Among 9 crystals of space group P-3m1 that contain nitrogen, a crystal with a density of 4.08 g/cm³, within 0.30 g/cm³, was sought. Candidates were calculated one after another with AM05 in VASP.

For all candidates, the mean atomic mass had been known in advance:

| candidate | mean atomic mass (u) |
|---|---|
| HfRu2N3 | 70.44 |
| HfNb2N3 | 67.72 |
| Li2MnN2 | 19.37 |
| CrMoN2 | 43.99 |
| Zr2NbN3 | 52.90 |
| TaMoN2 | 76.23 |
| HfWN2 | 97.59 |
| HfW2N3 | 98.03 |
| NbMo2N3 | 54.47 |

The choice of candidates followed earlier results for crystals of space group P-3m1 that contain nitrogen, in which a higher mean atomic mass mostly came with a higher density.

1. NbMo2N3 was calculated first and gave 8.96 g/cm³.
2. The result exceeded the target, and CrMoN2, whose mean atomic mass was 43.99 u, was chosen for its lower mean atomic mass. It gave 8.29 g/cm³.
3. Since the value was above the target, the search moved to a lower mean atomic mass with Li2MnN2, at 19.37 u, which gave 3.89 g/cm³.

This crystal met the tolerance, and the search stopped after three runs.